## Which of the crystals that contain aluminium has the wanted Debye temperature

Target: a Debye temperature of 412 K, within 10 K. Candidates: 11 crystals that contain aluminium. Each is calculated in turn with PET-OMAD-S in UPET. The mean nearest-neighbour distance of each candidate is known from earlier calculations. The table lists them.

| candidate | mean nearest-neighbour distance (Å) |
|---|---|
| Y2ScAlN4 (P2/m) | 2.24 |
| AlCuRh2 (P4/mmm) | 2.55 |
| Al4As2PN (R3m) | 2.22 |
| AlB2As3 (I-4m2) | 2.16 |
| Al5SbAs2P2 (R3m) | 2.42 |
| AlGa5As6 (Cm) | 2.45 |
| Al3Ag (Cu3Au type) | 2.85 |
| Ti4AlGaC2 (P-3m1) | 2.28 |
| Zr3HfAlN3 (P-6m2) | 2.33 |
| Al2In3As5 (Imm2) | 2.52 |
| InAlSb2 (R3m) | 2.70 |

For crystals that contain aluminium, earlier results indicate that the Debye temperature is mostly lower where the mean nearest-neighbour distance is larger. The search uses this to decide which candidate to try.

Starting with AlB2As3 gives a Debye temperature of 477 K.

That is too high. So the next candidate has a larger mean nearest-neighbour distance: Ti4AlGaC2, with 2.28 Å. It gives 631 K.

The rule of thumb fails for Ti4AlGaC2. Its result lies further from the target. Other things than the mean nearest-neighbour distance matter too. Search continues. With the result above the target, AlCuRh2 is calculated next, as its mean nearest-neighbour distance of 2.55 Å is larger. This yields 416 K.

This crystal meets the target. Done.